RbYS2 (R-3m): setting the maximum zone-centre phonon frequency without LO shift by biaxial strain in the (11-20) plane

Target: a maximum zone-centre phonon frequency without LO shift of 256.01 cm⁻¹ ± 0.70 cm⁻¹ for RbYS2 (R-3m), by adjusting the biaxial strain in the (11-20) plane. Calculations: PBE, GPAW. The calculations can be run at -2, -1, 0, +1 and +2 % and at no other settings.

Starting at -1 %, the result is 265.85 cm⁻¹. Too high, but one run alone gives no direction. A second run at +1 % gives 259.33 cm⁻¹. A straight line through the two latest runs hits the target near +2.0 %, so the next run is at +2 %. It gives 256.43 cm⁻¹. With this result inside the tolerance, the search is complete.